## A search over biaxial strain in the (001) plane for a chosen strain normal to the plane of Ca2In2O5 (Ima2)

This search concerned the biaxial strain in the (001) plane needed for Ca2In2O5 (Ima2) to reach a strain normal to the plane of -0.7 %, within 0.1 %. The strain normal to the plane was calculated with PBE, using the unnamed code. Runs could be performed only at -1, -0.5, +0.5 and +1 %.

Starting at -0.5 %, the first result was 0.3 %. The value so far was too high. Since a crystal that is stretched in a plane usually gets thinner across it, the next run used +0.5 %, which gave -0.3 %. Drawing a straight line through the last two results placed the target near +1.17 %. The closest setting available was +1 %, and it gave -0.7 %. The search was therefore finished, having reached -0.7 % within the tolerance.